This part asks at which pressure the volume per atom of HfPdSi (Pnma) comes to 15.351 Å³, with a tolerance of 0.060 Å³. To answer this, calculations were run with PET-MAD-S 1.6+D3(BJ) in UPET. No settings other than 0, 5, 10 and 15 GPa can be used in the calculations.

The first run, at 0 GPa, gives 15.773 Å³. The current result is too high. From physics it is known that pressure lowers the volume per atom. Following this, the next run used 5 GPa and gave 15.341 Å³. The result is within the tolerance, so the search is complete after two runs.